### Finding the biaxial strain in the (0001) plane that gives Al5As4P (R3m) a chosen minimum direct gap

The question here is at which biaxial strain in the (0001) plane the minimum direct gap of Al5As4P (R3m) reaches 1.940 eV, within 0.010 eV. We answer it with PBEsol calculations in Quantum ESPRESSO. The available settings are limited to -1, -0.5, 0, +0.5 and +1 %.

Starting at -1 %, the result is 2.028 eV. The first run already used a setting at one end of the range, and its result came out too high. That leaves only the settings on one side, so the next run uses -0.5 %, which gives 1.990 eV. A linear estimate from the last two runs points to about +0.16 %. The nearest setting we can use is 0 %, and it gives 1.945 eV. The result is close enough to the target, so we are done after three runs.